# Searching crystals of three elements for a target minimum direct gap

To find a crystal with a minimum direct gap of 1.81 eV within 0.08 eV among 11 crystals of three elements, candidates are calculated one after another with r2SCAN in the unnamed code. Earlier calculations provide the volume per atom of all candidates, as summarized below.

\begin{tabular}{lrr}
\hline
candidate & structure & volume per atom (Å³) \\
\hline
Zn2HgS3 & P1 & 19.638 \\
In7As6P & R3m & 28.095 \\
Cd4Te3Se & P-4m2 & 33.560 \\
MoSeO6 & Cmmm & 13.127 \\
GaBO3 & R-3c & 8.567 \\
Ba3Bi2O6 & I4/mmm & 19.332 \\
TaNbS5 & P1 & 23.168 \\
BSbO4 & I4\_1/amd & 8.984 \\
Ge3Sn9O16 & C222 & 15.205 \\
Hf4SeS7 & R3m & 23.490 \\
Cd2SeS & P4/nmm & 21.661 \\
\hline
\end{tabular}

For crystals of three elements, earlier results link a larger volume per atom with a smaller minimum direct gap in most cases, which indicates where to look next. GaBO3 comes first and gives 5.04 eV. With the result above the target, the search moves to a larger volume per atom and takes Hf4SeS7 (23.490 Å³), which gives 0.83 eV. A linear estimate from the last two results places the target near a volume per atom of 20.016 Å³. The closest remaining candidate is Zn2HgS3 (19.638 Å³), which yields 1.43 eV. From a linear estimate, the target should correspond to a volume per atom of about 17.198 Å³. Next is Ge3Sn9O16, whose volume per atom of 15.205 Å³ is nearest to that, giving 1.84 eV. The search therefore ends here, with this crystal as the one sought.